## Screening crystals that contain scandium for a target bulk modulus

Which of 12 crystals that contain scandium has a bulk modulus of 173 GPa, within 3 GPa? We calculate the bulk modulus for one candidate at a time with PBE in the unnamed plane-wave code.

The following table gives the known volume per atom of the candidates. All values are from earlier calculations.

| candidate | volume per atom (Å³) |
|---|---|
| Sc3Ga2InN6 (R3) | 13.780 |
| Sc4InN5 (C2/m) | 11.793 |
| Sc4In3N7 (C2/m) | 12.158 |
| NaLiSc2Te4 (P4/mmm) | 26.590 |
| ScAlSi2O7 (C2) | 10.732 |
| ScGaIn2O6 (R3) | 12.011 |
| Sc6In2CN (Fm-3m) | 18.351 |
| Y2ScInN4 (R-3m) | 13.482 |
| Y2Sc3InN6 (C2/m) | 12.846 |
| Y2Sc3In3N8 (Cmm2) | 12.943 |
| ScGa5N6 (P3m1) | 12.232 |
| ScInO3 (R3c) | 12.573 |

The search relies on a rule for crystals that contain scandium. From earlier results, those with a larger volume per atom mostly show a lower bulk modulus.

The search begins with NaLiSc2Te4, which gives 46 GPa. This is too low. So a crystal with a smaller volume per atom is next: Y2Sc3InN6, with 12.846 Å³. It gives 174 GPa. This is the crystal the search looked for.